Calculations with PET-OMAD-S in UPET 0.3.1 are performed on one candidate at a time to find which of 9 films with (11-20) faces has a surface energy of 3.39 J/m², within 0.10 J/m².

For each candidate, the mean nearest-neighbour distance obtained in earlier calculations is given in the table below.

| candidate | crystal structure | film | mean nearest-neighbour distance (Å) |
|---|---|---|---|
| Al2Ga2Sb3As(11-20) | R3m | 6.5 Å | 2.5720 |
| Ti2CN(11-20) | R-3m | 4.5 Å | 2.0600 |
| Au2Ge2Te5(11-20) | P-3m1 | 8.4 Å | 2.7232 |
| SnPbSeS(11-20) | R3m | 6.3 Å | 2.6607 |
| Nb2CN(11-20) | R-3m | 9.5 Å | 2.1235 |
| ScB2(11-20) | P6/mmm | 6.3 Å | 1.9342 |
| In5Sb2P3(11-20) | R3m | 8.7 Å | 2.6156 |
| TaWC(11-20) | P3m1 | 9.2 Å | 2.0973 |
| Cd3Te2Se(11-20) | P3m1 | 6.7 Å | 2.6825 |

Earlier results indicate that, within films with (11-20) faces, the surface energy mostly falls as the mean nearest-neighbour distance rises: those with a larger mean nearest-neighbour distance have a lower surface energy. The search was directed on this basis.

The search is begun with Al2Ga2Sb3As(11-20), giving 0.57 J/m².

This result is too low, so a crystal with a smaller mean nearest-neighbour distance is taken next: Ti2CN(11-20), with a mean nearest-neighbour distance of 2.0600 Å. It gives 3.69 J/m².

From a straight line through the last two points, the target is expected near a mean nearest-neighbour distance of 2.1092 Å. Among those remaining, TaWC(11-20) (2.0973 Å) is nearest, and its calculation gives 3.61 J/m².

To lower the result, a crystal with a larger mean nearest-neighbour distance is selected: Nb2CN(11-20) (2.1235 Å). Its calculation yields 2.80 J/m².

No further crystal was identified. From the results obtained so far and the rule used to guide the search, the desired crystal is expected to have a mean nearest-neighbour distance between 2.0973 Å and 2.1235 Å, yet none of the remaining candidates falls in this interval. The closest value was found for TaWC(11-20), at 3.61 J/m².